Among 11 crystals with the half-Heusler structure, I looked for one with a density of 8.00 g/cm³ within 0.20 g/cm³, calculating the density with PBEsol in VASP 6.6.1 for one candidate at a time. The mean atomic mass of each candidate is already known and is listed in the table below.

```
candidate  mean atomic mass (u)
TiAlAu                     90.6
AlInC                      51.3
MgAgSn                     83.6
TaIrGe                    148.6
InNiSb                     98.4
BaSrGe                     99.2
ZrCoBi                    119.7
CuSiC                      34.5
BaSrSi                     84.3
HfNiSi                     88.4
VCoSn                      76.2
```

Earlier results for crystals with the half-Heusler structure show that those with a higher mean atomic mass mostly have a higher density. I used this trend to guide the choice of candidates. The first candidate was CuSiC, for which I obtained a density of 4.90 g/cm³. This is too low, so I turned to a crystal with a higher mean atomic mass: VCoSn, whose mean atomic mass is 76.2 u. It gave 8.07 g/cm³. With 8.07 g/cm³, VCoSn lies within the tolerance of the target. The search took two runs.